The search concerns 8 crystals that contain silver, and the goal is a product of resistivity and mean free path of 8.771 ×10⁻¹⁶ Ω m², within 0.080 ×10⁻¹⁶ Ω m². With PBEsol in VASP, the candidates are calculated one at a time.

As a starting point, the volume per atom of each candidate is taken from earlier calculations and shown in the table.

| candidate | structure | volume per atom (Å³) |
|---|---|---|
| CaAg2Ge2 | I4/mmm | 19.839 |
| CoCu2Ag | R-3m | 12.596 |
| Ag2Pt | CdI2 type | 15.839 |
| TaAgW2 | Cmm2 | 16.355 |
| AlCu2Ag | Heusler | 13.494 |
| AgPd3 | I4/mmm | 15.009 |
| AgPd | WC type | 15.489 |
| FeAg | P4/mmm | 14.197 |

Previous results for crystals that contain silver indicate that a larger volume per atom mostly comes with a larger product of resistivity and mean free path. Candidates are chosen with this in mind. We begin with CaAg2Ge2, which gives 15.019 ×10⁻¹⁶ Ω m². Above the target as it is, this result calls for a crystal with a smaller volume per atom. The choice falls on FeAg, with 14.197 Å³, which gives 7.337 ×10⁻¹⁶ Ω m². According to a straight line through the two most recent results, the target corresponds to a volume per atom of about 15.250 Å³. Of the crystals not yet calculated, AgPd, with 15.489 Å³, lies nearest, and it gives 8.754 ×10⁻¹⁶ Ω m². This crystal is the one sought, and the search ends after three runs.